At which thickness of a film with (11-20) faces does the ionisation energy of AlInSbAs (P3m1) reach 5.34 eV, within 0.01 eV? Calculations with HSE06 in the unnamed code answer this. The geometries are those obtained by relaxing each crystal with PBEsol. Runs can only be done at 6.5, 8.6, 10.8 and 13 Å. Nothing in between is available.

At 13 Å, the first calculation yields 5.29 eV. Run 1 was at an end of the available range. The value was too low. The search continues on the one remaining side. Setting 8.6 Å gives 5.43 eV. Between 8.6 Å and 13 Å the value crosses the target, so 10.8 Å is tried next, giving 5.35 eV. This lies within the tolerance, and the search ends.